To find which of 8 crystals of 5 elements reaches a shear modulus of 82.17 GPa to within 3.00 GPa, candidates were calculated in turn using SevenNet-0 as implemented in SevenNet 0.13.0. Values of the formation energy from earlier calculations are available for all candidates and are given in the table.

| candidate | formation energy (eV/atom) |
|---|---|
| La2C2BrN4Cl (P-1) | −1.287 |
| BaNaHfNbO6 (F-43m) | −2.925 |
| Hf2Ti2NbC4N (Imm2) | −1.054 |
| Li2SeC2SN2 (P1) | −0.365 |
| Ba4Zr2SnPbO12 (I4/mmm) | −2.628 |
| CoNi2PdSi2Ge2 (Pm) | −0.415 |
| NaH6SO6F (R3) | −1.160 |
| Y2Sc2AlInN6 (C2) | −1.319 |

In earlier results for crystals of 5 elements, the shear modulus mostly falls as the formation energy rises, and this relation guided which candidate came next.

The first candidate is CoNi2PdSi2Ge2, whose shear modulus comes out as 33.24 GPa.

Too low a value calls for a lower formation energy, so La2C2BrN4Cl, with −1.287 eV/atom, follows and gives 27.50 GPa.

Against the general tendency, La2C2BrN4Cl lies further from the target, indicating that other factors besides the formation energy play a part. Since the value falls short of the target, the next candidate is BaNaHfNbO6, whose formation energy is lower at −2.925 eV/atom. Its result is 80.72 GPa.

After three runs, BaNaHfNbO6 gives 80.72 GPa, which satisfies the target.